This section searches for the biaxial strain in the (001) plane that gives ZrWTe8 (P422) a volume per atom of 31.4 Å³, within 0.1 Å³, using PBEsol in CP2K 2026.2. The workflow can run calculations only at 0, +1.2, +2.4 and +3.6 %.

The search begins with a run at 0 %, which gives 30.1 Å³.

So far the result is too low, and stretching a crystal usually gives it more volume. The search therefore moves to +2.4 %, on the side that corrects this, and obtains 31.3 Å³. Since this is close enough to 31.4 Å³, within the tolerance, no further runs are needed. The search took two runs in total.